### The bulk modulus as a selection criterion for crystals of space group P31m

Target: a bulk modulus of 55.1 GPa, within 5.0 GPa, among 10 crystals of space group P31m. Method: GFN1-xTB in tblite 0.8.0, one candidate per run. Earlier calculations give the volume per atom for every candidate, as the following table shows.

```
candidate,volume per atom (Å³)
Si6GeSn5,26.309
Cu6Br5Cl,23.873
B6As2PN3,9.493
Al5GaAs6,22.037
Al3Ga2BAs6,20.656
SiGe6Sn5,27.172
Al5GaP6,21.598
In6SbAs2P3,28.103
Si5PbC6,12.050
Si6Ge5Sn,23.625
```

Among crystals of space group P31m, a larger volume per atom has mostly gone together with a lower bulk modulus in earlier results. The search uses this as a guide.

1. The first run is for Al5GaP6 and gives 66.9 GPa.
2. The value is too high, so the search turns to a larger volume per atom: Si6Ge5Sn, at 23.625 Å³, gives 77.2 GPa.
3. Si6Ge5Sn takes the value further from the target, not closer, which shows that the volume per atom is only part of the picture. The search carries on. Because the last result exceeds the target, Si6GeSn5 is taken next for its larger volume per atom of 26.309 Å³. Its result is 71.8 GPa.
4. The value is too high. We move to a larger volume per atom and take In6SbAs2P3 (28.103 Å³), which gives 59.1 GPa.

That is within the tolerance, so this is the crystal the search was meant to find.